### LaFe3B4O12 (R32): finding the biaxial strain in the (0001) plane that gives the wanted mean nearest-neighbour distance

To find the biaxial strain in the (0001) plane at which the mean nearest-neighbour distance of LaFe3B4O12 (R32) comes to 1.523 Å (within 0.001 Å), I ran PBEsol calculations in VASP 6.6.1. As for the grid, it covers -0.75, 0, +0.75 and +1.5 % and nothing in between, since no other settings could be run.

A first run at −0.75 % yields 1.515 Å. Here the physics helps: stretching a crystal usually moves its atoms apart. With the current value too low, the search moves to +0.75 %, giving 1.523 Å. That is within tolerance of the target, so the search stops here.